Out of 13 crystals that contain aluminium we seek one whose band gap is 2.772 eV to within 0.100 eV, computing the band gap for one candidate at a time with LDA in SIESTA.

Earlier calculations give the mean nearest-neighbour distance for every candidate, as the following table shows.

| candidate | structure | mean nearest-neighbour distance (Å) |
|---|---|---|
| AlGa2AsP2 | Imm2 | 2.361 |
| Al4InSb5 | Cm | 2.664 |
| Al2In3As3P2 | R3m | 2.479 |
| AlGa2N3 | Cc | 1.894 |
| TiAlRh2 | P4/mmm | 2.603 |
| Mn2AlCu | Pmmm | 2.504 |
| Al4Co2PtRu | Cmmm | 2.489 |
| AlGaTl2Te2Se2 | R3m | 2.636 |
| ScAlIn2O6 | R3 | 1.972 |
| MgAl2S4 | spinel | 2.404 |
| InAlSb2 | R3m | 2.685 |
| AlInP2 | P3m1 | 2.405 |
| YAl2GaN4 | Cm | 1.928 |

A guide for the search comes from earlier results for crystals that contain aluminium. Within this group, a larger mean nearest-neighbour distance mostly goes with a smaller band gap. Starting with AlGa2AsP2, the calculated band gap is 1.407 eV. The value is too low. We move to a smaller mean nearest-neighbour distance and take YAl2GaN4 (1.928 Å), which gives 2.315 eV. The value is too low, so the search turns to a smaller mean nearest-neighbour distance: AlGa2N3, at 1.894 Å, gives 2.820 eV. The result matches the target of 2.772 eV within the tolerance, and this crystal is the one sought. The search ends after three runs.